**Screening crystals of four elements for a target transverse speed of sound**

The task is to find which of 12 crystals of four elements has a transverse speed of sound of 3.66 km/s, within 0.07 km/s. The transverse speed of sound is calculated for one candidate at a time with PBEsol in SIESTA 5.4.2.

Values of volume per atom for the candidates, as obtained in earlier calculations, are collected below.

```
candidate	structure	volume per atom (Å³)
AlGaIn2O6	P-6m2	11.4
MgZnGa4O8	F-43m	10.6
MgCd2SeS2	P3m1	25.5
HfZn3AlGa2	C2/m	17.4
Zn2CdHgS4	P-42m	22.3
TaNbAg2O6	R-3	11.9
Li2AlGaGe2	R3m	17.9
MgIn4HgS8	F-43m	23.1
LaCoSeO2	Pmm2	15.5
CsRbSb2O6	Fm-3m	14.2
MgZn2CdO4	P3m1	12.8
GaInSbP	Pmm2	27.3
```

Within crystals of four elements, earlier results associate a larger volume per atom mostly with a lower transverse speed of sound, which guides the choice.

The first candidate is Li2AlGaGe2, with a calculated transverse speed of sound of 3.53 km/s.

As the result lies below the target, HfZn3AlGa2 is chosen next for its smaller volume per atom of 17.4 Å³. It yields 2.66 km/s.

Contrary to expectation from the volume per atom, the result for HfZn3AlGa2 is further from the target. The search proceeds with the remaining candidates. Since the value falls short of the target, the search moves to a smaller volume per atom and takes MgZnGa4O8 (10.6 Å³). Its result is 3.79 km/s.

A linear estimate from the last two results puts the target near a volume per atom of 11.4 Å³. The nearest remaining candidate is AlGaIn2O6 (11.4 Å³), which yields 3.61 km/s.

With this result the target of 3.66 km/s is met within the tolerance, and the search among the crystals ends here.